For NbBiTe4 (Imma), the aim is a strain normal to the plane of 1.22 % within 0.10 %. The biaxial strain in the (010) plane is varied, and each setting is calculated with r2SCAN in VASP 6.6.1. Only the settings -1, -0.5, +0.5 and +1 % were available for the runs.

At −0.5 %, the starting point, the result is 0.63 %. Because a crystal that is stretched in a plane usually gets thinner across it, a result that is too low tells us which side of the range to try next. We therefore choose −1 % and obtain 1.28 %. This is within the tolerance of the target, so the search ends here.